The task is to find, among 10 crystals that contain aluminium, a crystal whose Debye temperature is 439.39 K within 10.00 K. We use PBEsol in the unnamed plane-wave code and calculate one candidate after the other. For each candidate, the mean nearest-neighbour distance is known from earlier calculations, as shown in the table.

| candidate | structure | mean nearest-neighbour distance (Å) |
|---|---|---|
| AlRu | NiAs type | 2.55 |
| Ta2Al3Rh | P6_3/mmc | 2.61 |
| AlGaInN3 | P3m1 | 1.95 |
| TiAl2Rh | P-6m2 | 2.61 |
| Ta2Al3Ni | R-3m | 2.58 |
| Y6Al2C | Fm-3m | 2.59 |
| BaAlSi | P-6m2 | 2.83 |
| TiNbAlC | P-6m2 | 2.30 |
| Cr4AlGa | P4/nmm | 2.44 |
| Al6AsN5 | P31m | 1.94 |

Earlier results tell us something useful here: among crystals that contain aluminium, the Debye temperature is mostly lower when the mean nearest-neighbour distance is larger. The choice of candidates follows this trend.

1. The first candidate is Cr4AlGa, and its Debye temperature comes out as 562.80 K.
2. Since we are above the target, we move to a larger mean nearest-neighbour distance and try Ta2Al3Rh, with a mean nearest-neighbour distance of 2.61 Å. This gives 443.18 K.

That meets the target of 439.39 K within the tolerance, so this is the crystal we wanted.